### Setting the share of Ag replaced by In for a target lattice parameter a in Ag (hcp)

The task is to find the share of Ag replaced by In at which Ag (hcp) has a lattice parameter a of 2.9536 Å, within 0.0008 Å. Calculations with SevenNet-0, run in SevenNet 0.13.0, provide the answer. The available runs cover 0, 2.78, 4.17 and 6.25 % and nothing in between.

Starting from 0 %, the calculation gives 2.9441 Å.

With the first run at an extreme setting already falling short, the search can move in one direction only. It continues with 2.78 % and obtains 2.9497 Å.

The last two results, joined by a straight line, suggest about 4.7 %. At 4.17 %, the nearest setting on offer, the value is 2.9517 Å.

A linear estimate from the last two results points to about 5.5 %. We run the nearest available setting, 6.25 %, and get 2.9558 Å.

Between 4.17 % and 6.25 %, neighbours among the available settings, the results bracket the target of 2.9536 Å without either landing inside the tolerance. 4.17 % comes closest, at 2.9517 Å. Linear interpolation places the target at about 5.1 %.